Reaching a chosen electron affinity in MgGeN2 (P3m1) by adjusting thickness of a film with (11-20) faces

At which thickness of a film with (11-20) faces does the electron affinity of MgGeN2 (P3m1) reach 3.97 eV, within 0.01 eV? To answer this, calculations with PBEsol in VASP 6.6.1 are run at several settings. A run is possible at each of 6.4, 9.6, 12.8 and 16 Å, and these are the only settings we can use.

Starting at 9.6 Å, we obtain 4.01 eV.

The result is too high, but a single run leaves the direction open. A second calculation at 6.4 Å gives 3.97 eV. That is within the tolerance around the target of 3.97 eV, which brings the search to an end.